The task is to find the strain along [100] under uniaxial stress at which the volume per atom of Ba2SrTi3O9 (Cmmm) reaches 12.82 Å³, within 0.01 Å³. This is answered by calculations with MACE-MPA-0 in MACE. The settings for which runs can be made are limited to -1.2, 0, +1.2 and +2.4 %. Values between or beyond these cannot be calculated.

A first run is made at -1.2 %. It gives 12.74 Å³.

With the value too low, the choice of the next setting follows from physics: stretching a crystal usually gives it more volume. The run at 0 % gives 12.82 Å³.

The target is reached at 0 %, where the result is 12.82 Å³. This required two runs.